The minimum direct gap of Mg3HgTe2S2 (P3m1) is to be brought to 2.6 eV, within 0.1 eV, by adjusting the thickness of a film with (11-20) faces. All runs use PBEsol in GPAW 26.7.0. Only the settings 4.3, 6.5, 8.6 and 10.8 Å are accessible to the calculations.

The search begins at 8.6 Å, which gives 1.9 eV.

This is too low. As a single run does not show which direction to take, a second run is made at 10.8 Å. It gives 1.6 eV.

The change moved away from the target. The next run is therefore made on the opposite side, at 6.5 Å, and yields 2.1 eV.

The direction was correct, though the step was too small. At 4.3 Å, further on, the value is 2.6 eV.

This lies within the tolerance, and the search ends here.